At which pressure does SiGe15 (Pm) have a mean nearest-neighbour distance of 2.436 Å, within 0.002 Å? This is determined with PET-MAD-S 1.6 calculations in UPET 0.3.1. Permitted settings for the runs are 0, 1, 2 and 3 GPa. Intermediate values are not available.

At 0 GPa, the result is 2.447 Å.

Pressure usually brings the atoms closer together. As the value is too high, 1 GPa is the next setting to try. It gives 2.435 Å. The result lies within the tolerance, and no further runs are needed.